The question addressed here is at which pressure the lattice parameter b of YMgScO4 (Aem2) reaches 5.414 Å, within 0.010 Å, and it is answered by SevenNet-0 calculations in SevenNet. Calculations are available only at 0, 3, 6 and 12 GPa, so the answer can be given only in terms of these settings.

A first calculation at 0 GPa gives a value of 5.502 Å.

The present value is too high. Given that pressure usually shortens the lattice parameters, the appropriate step is towards 6 GPa, and the run at that setting returned 5.335 Å.

From a straight line through the last two results, the target should be reached at about 3.2 GPa, and the run at the nearest available setting, 3 GPa, yields 5.412 Å.

This falls within the tolerance around the target of 5.414 Å, so the search closes after three runs.

The runs described above are collected in the table below, in the order in which they were carried out.

```
pressure (GPa),b (Å)
0,5.502
6,5.335
3,5.412
```